This search asks at which strain along [0001] under uniaxial stress the volume per atom of Ti2Ta2NbC5 (R3m) reaches 10.67 Å³, within 0.01 Å³. r2SCAN calculations in VASP answer it. The data set contains runs at -2.25, -1.5, -0.75 and 0 % only.

At -0.75 %, the first calculation yields 10.76 Å³. The current value is too high, and stretching a crystal usually gives it more volume. The search therefore continues with -2.25 %, where it finds 10.67 Å³. This lies within the tolerance, so the search stops.